The question is which biaxial strain in the (111) plane brings the density of KNbH3 (cubic perovskite) to 3.48 g/cm³, within 0.01 g/cm³. It is answered with PBE in SIESTA. Values are available at -2, -1, 0, +1 and +2 %. Other settings have no entries.

Run 1 is at 0 %. The result is 3.53 g/cm³.

So far the result is too high. We know that stretching a crystal usually lowers its density. This points to +2 %, which gives 3.43 g/cm³.

A linear estimate places the target at about +1.0 %. So the next run is at +1 %, which gives 3.48 g/cm³.

This is close enough to 3.48 g/cm³. The search is complete.